**Finding the strain along [001] under uniaxial stress that gives AlAs (zinc blende) a chosen volume per atom**

The goal is the strain along [001] under uniaxial stress at which AlAs (zinc blende) has a volume per atom of 23.743 Å³, to within 0.010 Å³. Each run uses revPBE in ABINIT. Only -1.6, -0.8, 0, +0.8 and +1.6 % are open to calculation.

The first setting tried is +0.8 %. It yields 23.891 Å³.

The result is too high, and stretching a crystal usually gives it more volume. So 0 % is the next setting. It yields 23.819 Å³.

The linear estimate from the last two runs is about -0.84 %. We take -0.8 %, the nearest available, and obtain 23.748 Å³.

Close enough to the target of 23.743 Å³. The search ends after three runs.

The runs, in the order they were carried out, are collected here.

```
strain (%)  volume per atom (Å³)
0.8                       23.891
0                         23.819
-0.8                      23.748
```